### Looking among crystals that contain indium for one with a given transverse speed of sound

The question is which of 10 crystals that contain indium has a transverse speed of sound of 3.545 km/s, within 0.090 km/s. The transverse speed of sound is calculated with MACE-MPA-0 in MACE, one candidate at a time. The table lists the known mean atomic mass for each candidate.

<table>
<tr><th>candidate</th><th>structure</th><th>mean atomic mass (u)</th></tr>
<tr><td>InAgSnO4</td><td>Pmc2_1</td><td>57.91</td></tr>
<tr><td>Al3Ga4InO12</td><td>R3</td><td>33.33</td></tr>
<tr><td>In2CO</td><td>P4/mmm</td><td>64.41</td></tr>
<tr><td>In2CdGeBi4</td><td>I-42m</td><td>156.32</td></tr>
<tr><td>GaInSb2</td><td>R3m</td><td>107.02</td></tr>
<tr><td>Sc3In2N5</td><td>R3m</td><td>43.45</td></tr>
<tr><td>InSb2BrO4</td><td>P4/mmm</td><td>62.78</td></tr>
<tr><td>In5AsP3N</td><td>R3m</td><td>75.60</td></tr>
<tr><td>Al2Ga5InAs8</td><td>Cm</td><td>69.80</td></tr>
<tr><td>AlGaInN3</td><td>Cm</td><td>42.26</td></tr>
</table>

Among crystals that contain indium, a higher mean atomic mass mostly goes with a lower transverse speed of sound, at least in earlier results. That is a useful guide here. First up is InAgSnO4, which gives 1.655 km/s. Since the result is below the target, I picked Al3Ga4InO12, with a lower mean atomic mass of 33.33 u, and got 4.083 km/s. The last two results, joined by a straight line, reach the target at a mean atomic mass of about 38.78 u. So next is AlGaInN3, with 42.26 u, giving 3.905 km/s. That is too high, so a crystal with a higher mean atomic mass comes next: Sc3In2N5, whose mean atomic mass is 43.45 u. It gives 2.954 km/s. So the search ends without a match. Going by the results so far and the rule that guided the search, the crystal we want should have a mean atomic mass between 42.26 u and 43.45 u, but none of the untried candidates lies in that window. The closest I got was AlGaInN3, at 3.905 km/s.